**Solution: picking one of the crystals that contain cadmium with a set band gap**

Question: which of the 11 crystals that contain cadmium reaches a band gap of 1.8 eV, within 0.1 eV? It is answered by calculating one candidate at a time with optB88-vdW in SIESTA 5.4.2. Known mean nearest-neighbour distances of the candidates, from earlier calculations, are listed below.

| candidate | mean nearest-neighbour distance (Å) |
|---|---|
| CdSe (zinc blende) | 2.68 |
| Ca2ZnCdO4 (P4/mmm) | 2.34 |
| Mg2Cd3O5 (Imm2) | 2.08 |
| LaCd (CsCl type) | 3.38 |
| ZnCdSeS (R3m) | 2.49 |
| TaVCdO6 (Cm) | 1.86 |
| Y2Mg3Cd5 (Amm2) | 2.83 |
| Cd4TeSe2S (Pmm2) | 2.67 |
| CdPbP2 (I-42d) | 2.62 |
| CdHgS2 (P3m1) | 2.59 |
| Zn2CdGeO4 (Pm) | 2.01 |

Guide for the choice: in earlier results for crystals that contain cadmium, the band gap is mostly smaller where the mean nearest-neighbour distance is larger. For ZnCdSeS, the first candidate, the calculation gives 0.6 eV. The result lies below the target, so TaVCdO6, whose mean nearest-neighbour distance is smaller at 1.86 Å, is tried. It gives 2.0 eV. From the last two results, a linear estimate points to a mean nearest-neighbour distance of about 1.95 Å. Of the remaining crystals, Zn2CdGeO4, at 2.01 Å, is nearest. It gives 1.8 eV. This is the crystal that was looked for, so the search ends here.